To find the biaxial strain in the (0001) plane at which WMoN2 (P6_3/mmc) attains a volume per atom of 10.248 Å³, within 0.020 Å³, we performed a series of PET-MAD-S 1.6 calculations with UPET. Since runs are possible only at -1.6, -0.8, 0, +0.8 and +1.6 %, the answer is restricted to these values.

At 0 %, the initial run gives 10.020 Å³.

It is known that stretching a crystal usually gives it more volume. As the current result was too low, this pointed to +0.8 % as the next setting, and the run there gave 10.132 Å³.

A straight line through the last two results reaches the target at about +1.63 %. The nearest available setting is +1.6 %, which gives 10.241 Å³.

At +1.6 %, the value of 10.241 Å³ meets the target of 10.248 Å³, after three runs in total.